At which pressure does the lattice parameter b of CoAgPtRu (Pmmm) come to 3.8560 Å, within 0.0020 Å? Calculations with MACE-MPA-0 in MACE are used to answer this. Results can be obtained for 0, 1.5, 3 and 4.5 GPa, and for no setting in between or beyond.

Starting at 0 GPa, the result is 3.8657 Å. The value so far is too high. Since pressure usually shortens the lattice parameters, the next setting is 1.5 GPa, which gives 3.8550 Å. The result lies close enough to the target of 3.8560 Å, so no further run is needed.